Goal: find among 15 crystals of four elements one with a longitudinal speed of sound of 4.5 km/s within 0.2 km/s. Candidates are calculated one after another using PBEsol in the unnamed plane-wave code. The mean nearest-neighbour distance of each candidate is known from earlier calculations. The table below lists them.

| candidate | structure | mean nearest-neighbour distance (Å) |
|---|---|---|
| Ba2SrPt3Sb3 | R32 | 2.9073 |
| Al2Ga3Sb4As | Imm2 | 2.6005 |
| Al2GaInP4 | Pm | 2.3792 |
| AlGa2As2N | P3m1 | 2.1816 |
| ZrHfSi2S8 | I-4m2 | 2.2064 |
| Ti4Pt4Si3Ge | P-43m | 2.5265 |
| ZnInAsTe | R3m | 2.5278 |
| YScIn2N4 | R-3m | 2.3165 |
| ZrTi2NbN4 | R3m | 2.1507 |
| Mg2Zn2CdTe5 | I-4m2 | 2.7024 |
| ScGeBiTe4 | Cmme | 2.9263 |
| HfAl2W3C2 | P3m1 | 2.2883 |
| V2Mo2Si7Ge | Cm | 2.5641 |
| Zr2TiNbN4 | P4/mmm | 2.2181 |
| ZnBe3SeS3 | R3m | 2.1461 |

Earlier results for crystals of four elements show a trend. Those with a larger mean nearest-neighbour distance mostly have a lower longitudinal speed of sound. This guides the choice of the next candidate. The first candidate is Zr2TiNbN4. Its longitudinal speed of sound comes out as 8.4 km/s. Too high. So the next pick has a larger mean nearest-neighbour distance. Mg2Zn2CdTe5, with 2.7024 Å, gives 3.6 km/s. Linear estimate from the last two results: mean nearest-neighbour distance of about 2.6116 Å. Nearest remaining candidate: Al2Ga3Sb4As, 2.6005 Å. Result: 4.4 km/s. This is the crystal the search was for. The search ends.